At which pressure does the volume per atom of Si4Ge4PbC (R3m) reach 20.90 Å³, within 0.09 Å³? Calculations with rev-vdW-DF2 in Quantum ESPRESSO 7.5 answer this. The available runs use 0, 2, 4 and 6 GPa, and nothing lies in between.

At 2 GPa, the first calculation yields 20.20 Å³. At this point the value is too low. The next run uses 0 GPa, because pressure lowers the volume per atom, and it gives 20.91 Å³.

This meets the target of 20.90 Å³ within the tolerance, after two runs in total. An interpolation between the runs places exactly 20.90 Å³ at about 0.03 GPa.